## NaLiMg2F6 (Amm2): biaxial strain in the (100) plane required for a target band gap

At which biaxial strain in the (100) plane does the band gap of NaLiMg2F6 (Amm2) come to 7.4 eV, within 0.1 eV? This is determined with WC in GPAW 26.7.0. The calculations use structures previously relaxed with r2SCAN. Runs exist for -2, -1, 0, +1 and +2 % and for no other setting.

We start at +1 %, which gives 7.0 eV. This is too low, and one run does not show which way to go, so a second run is made at 0 %. It gives 7.1 eV.

From a straight line through the last two results, the target lies at about -3.0 %. We run at -2 %, the nearest setting available, and obtain 7.4 eV. This lies within tolerance, so the search stops after three runs.